Screening crystals of space group R3m that contain phosphorus for a target minimum direct gap

Among 11 crystals of space group R3m that contain phosphorus, the aim is a minimum direct gap of 1.221 eV within 0.040 eV. Candidates are calculated one after another with PBEsol in GPAW 26.7.0. The table below lists the mean nearest-neighbour distance of each candidate, taken from earlier calculations.

```
candidate	mean nearest-neighbour distance (Å)
K3Li3AsP	2.7766
TiCdAsP	2.3894
ScCdPS	2.4806
BaSnPCl	2.9057
HfZnP2	2.4052
NaBiPI	2.9161
GaAlP2	2.3707
KPO3	1.7378
GaCuPCl	2.2804
Zr2Co2SbP	2.4368
K4MgAsP	2.9239
```

Among crystals of space group R3m that contain phosphorus, a larger mean nearest-neighbour distance has mostly gone with a smaller minimum direct gap in earlier results, and the search uses this as a guide.

1. The search begins with BaSnPCl, which gives 1.099 eV.
2. For K3Li3AsP, chosen for its smaller mean nearest-neighbour distance of 2.7766 Å after a result that was too low, the calculation gives 1.215 eV.

With this crystal found, the search is complete after two runs.